## Determination of the share of Au replaced by Na at which Au (bcc) attains a specified volume per atom

Calculations with PBE in SIESTA are used to establish the share of Au replaced by Na that gives Au (bcc) a volume per atom of 18.79 Å³, to within 0.30 Å³. Runs are limited to the following settings: 0, 25, 50, 75 and 100 %.

The initial run is carried out at 50 % and gives 20.99 Å³. This is too high. Since one run does not show which direction to take, a second run is made at 0 %, giving 17.93 Å³. On a straight line through the last two results the target lies near 14 %. This is approximated by 25 %, which gives 18.76 Å³. The tolerance is met, and no further runs are needed. In all, three runs were made.